This entry seeks a crystal with a band gap of 4.1 eV, within 0.2 eV, among 14 crystals that contain gallium. Each candidate is calculated in turn with HSEsol, using the unnamed code. The geometries were taken from an earlier relaxation with PBEsol. The known mean atomic masses of the candidates are as follows.

| candidate | mean atomic mass (u) |
|---|---|
| Ga2O3 (R-3) | 37 |
| GaCuS2 (P3m1) | 49 |
| GaCuO2 (P3m1) | 41 |
| GaAlN2 (R3m) | 31 |
| Al2GaInBP5 (R3m) | 40 |
| GaBP2 (R3m) | 36 |
| Al2Ga3BN6 (P3m1) | 30 |
| AlGa2In3Sb6 (C2) | 103 |
| GaIn3O6 (R3) | 51 |
| Al2GaInN4 (I-4) | 37 |
| AlGa2N3 (P3m1) | 35 |
| GaCuSe2 (P3m1) | 73 |
| AlGaInAs3 (P3m1) | 73 |
| GaAuTe2 (I4/mcm) | 130 |

Earlier results for crystals that contain gallium show that those with a higher mean atomic mass mostly have a smaller band gap. This guides the choice of candidate.

The first calculation, for Al2GaInN4, yields 3.3 eV. With the result below the target, Al2Ga3BN6 follows, having a mean atomic mass of 30 u, which is lower. Its result is 4.0 eV. The result falls within the tolerance of the target, so this is the crystal being sought.